## Searching crystals of space group I-4 for a given minimum direct gap

There are 14 crystals of space group I-4 to choose from. We look for one with a minimum direct gap of 7.06 eV, within 0.20 eV, calculating one candidate at a time with HSE06@PBE in GPAW 26.7.0. Before these calculations, the structures were relaxed with r2SCAN. We know the mean atomic mass of all candidates beforehand. It is given in the table.

| candidate | mean atomic mass (u) |
|---|---|
| SiGeSn2O8 | 38.8 |
| HfGe5N8 | 46.7 |
| AlInAg2Te4 | 108.5 |
| Mg4HgTe5 | 93.6 |
| ZrSi4GeN8 | 27.7 |
| ZnGa2S4 | 47.6 |
| Na2HgI4 | 107.7 |
| ZnGaInTe4 | 108.6 |
| KLaZrSnO6 | 48.4 |
| SrCaNbGaO6 | 38.6 |
| Be4HgTe5 | 87.5 |
| Al2CdSe4 | 68.9 |
| GaPO4 | 27.4 |
| AlAsO4 | 27.7 |

Among crystals of space group I-4, a higher mean atomic mass has in earlier results mostly gone together with a smaller minimum direct gap. The search draws on this tendency.

The search starts with SiGeSn2O8. The result is 3.46 eV. The value lies below the target. A lower mean atomic mass is called for, and GaPO4, at 27.4 u, gives 7.04 eV. This lies within the tolerance. This crystal is the one that was sought.